At which biaxial strain in the (110) plane does the band gap of AlP (zinc blende) reach 2.22 eV, within 0.02 eV? Calculations with HSE06@PBE in GPAW 26.7.0 answer this. The crystal structures were relaxed beforehand with PBE. The settings available for runs are -3, -2, -1 and 0 %, and no others.

The first run, at 0 %, gives 2.35 eV. The first run at an extreme setting gave a value that was too high. This leaves settings on one side only. We therefore try -1 %. The result is 2.23 eV. This falls within the tolerance of the target value, 2.22 eV. The search ends after two runs.